## Matching a set longitudinal speed of sound across crystals of four elements

This entry searches 16 crystals of four elements for a longitudinal speed of sound of 4.0 km/s. A deviation of 0.1 km/s is accepted. Each candidate is calculated in turn with GFN1-xTB in tblite.

Earlier calculations give the mean nearest-neighbour distance of each candidate. The table lists these values.

```json
[
  {"candidate": "Al3Ga3AsP5 (Pmm2)", "mean nearest-neighbour distance (Å)": 2.405},
  {"candidate": "Ga4SbAs2P (Pmm2)", "mean nearest-neighbour distance (Å)": 2.487},
  {"candidate": "Ga4InAs2P3 (Cm)", "mean nearest-neighbour distance (Å)": 2.444},
  {"candidate": "Ga3InAsP3 (P3m1)", "mean nearest-neighbour distance (Å)": 2.446},
  {"candidate": "AlGa7As6P2 (R3)", "mean nearest-neighbour distance (Å)": 2.423},
  {"candidate": "Al5GaAs3P3 (Cm)", "mean nearest-neighbour distance (Å)": 2.391},
  {"candidate": "Al2InAsP2 (Imm2)", "mean nearest-neighbour distance (Å)": 2.426},
  {"candidate": "Nb2Mo2Se5S (Pm)", "mean nearest-neighbour distance (Å)": 2.570},
  {"candidate": "Al7SbAs2P4 (Cm)", "mean nearest-neighbour distance (Å)": 2.388},
  {"candidate": "Al3In2As3P2 (R3m)", "mean nearest-neighbour distance (Å)": 2.419},
  {"candidate": "Al4GaAs4P (R3m)", "mean nearest-neighbour distance (Å)": 2.410},
  {"candidate": "Ga4SbAsP2 (Amm2)", "mean nearest-neighbour distance (Å)": 2.476},
  {"candidate": "Al2Ga5As6P (R3m)", "mean nearest-neighbour distance (Å)": 2.455},
  {"candidate": "Al2Ga2BP5 (R3m)", "mean nearest-neighbour distance (Å)": 2.294},
  {"candidate": "Al7Ga2As6P3 (Cm)", "mean nearest-neighbour distance (Å)": 2.400},
  {"candidate": "Al6GaBP8 (P1)", "mean nearest-neighbour distance (Å)": 2.301}
]
```

This search draws on earlier results for crystals of four elements. In those, the longitudinal speed of sound was mostly lower when the mean nearest-neighbour distance was larger. The next candidate is chosen accordingly.

For Al2InAsP2, the first candidate, the longitudinal speed of sound is 5.3 km/s. The target is lower. Hence Nb2Mo2Se5S is tried, whose mean nearest-neighbour distance is larger at 2.570 Å. Its value is 4.1 km/s. This crystal is the one that was looked for.